# The strain along [111] under uniaxial stress at which Y3Ni6Si2 (Im-3m) has the wanted density

I looked for the strain along [111] under uniaxial stress at which the density of Y3Ni6Si2 (Im-3m) hits 6.598 g/cm³ (tolerance 0.007 g/cm³), using SevenNet-0 in SevenNet. Runs are only available at -1.2, 0, +1.2 and +2.4 %.

Starting at -1.2 %: 6.652 g/cm³.

So far the result is too high. Because stretching a crystal usually lowers its density, the setting moves to 0 %, which gives 6.620 g/cm³.

A linear estimate from the last two runs points to about +0.8 %, so I ran the nearest setting, +1.2 %: 6.585 g/cm³.

0 % and +1.2 % sit next to each other and their results straddle 6.598 g/cm³, but both fall outside the tolerance. The nearer one is +1.2 %, at 6.585 g/cm³. A linear estimate between them gives roughly +0.8 %.

The table lists every run from above in the order it was made.

```
strain (%),density (g/cm³)
-1.2,6.652
0,6.620
1.2,6.585
```